Search over biaxial strain in the (100) plane for a set density of states near the Fermi level of Fe5Ni2Pt3 (P4/mmm)

The question is which biaxial strain in the (100) plane brings the density of states near the Fermi level of Fe5Ni2Pt3 (P4/mmm) to 0.759 states/eV per atom, within 0.007 states/eV per atom. Calculations with PBEsol in GPAW answer it. The set of possible settings is limited to -4.5, -3, -1.5 and 0 %.

At 0 %, the first result is 0.731 states/eV per atom. The first setting lay at the edge of the range. The resulting value was too low. The search could only continue in one direction. It continued with -3 %. The value there is 0.802 states/eV per atom. A straight line through the last two runs reaches the target near -1.2 %. The nearest available setting is -1.5 %. It gives 0.755 states/eV per atom. The result lies within the tolerance. No further runs are needed.